**Tuning the band gap of Si4Ge5Sn (I-4m2) by strain along [001] under uniaxial stress**

Which strain along [001] under uniaxial stress gives Si4Ge5Sn (I-4m2) a band gap of 0.372 eV, within 0.006 eV? Runs with r2SCAN in VASP settle it. Before these calculations, each structure was relaxed with PBEsol. Calculations can be done at -1, 0, +1 and +2 % and at no other setting.

At 0 % the result is 0.422 eV.

Too high. One point gives no direction, so the next run is at +1 %, with 0.468 eV.

A linear estimate from the last two runs puts the target near -1.1 %. The closest setting, -1 %, gives 0.373 eV.

This is within the tolerance of the target, so the search ends.